**Matching a target Debye temperature within a set of crystals with the rock-salt structure**

Among 10 crystals with the rock-salt structure, we look for one with a Debye temperature of 201.16 K, within 10.00 K, calculating the Debye temperature with PET-OMat-S in UPET for one candidate at a time. We start from the mean atomic mass, known in advance for all candidates:

```
candidate	mean atomic mass (u)
InS	73
MnTe	91
NiH	30
CaTe	84
GeSb	97
SrTe	108
TiAs	61
TmN	91
BaTe	132
MgTe	76
```

We are guided by earlier results for crystals with the rock-salt structure, in which a higher mean atomic mass mostly came with a lower Debye temperature.

1. Calculating TmN first, we find a Debye temperature of 481.54 K.
2. This is too high, so we turn to a crystal with a higher mean atomic mass: BaTe, whose mean atomic mass is 132 u. It gives 168.07 K.
3. Since the value is too low, the next candidate should have a lower mean atomic mass. We chose SrTe, with 108 u, and found 203.63 K.

That result lies within the tolerance, which makes this crystal the one sought. The search took three runs in total.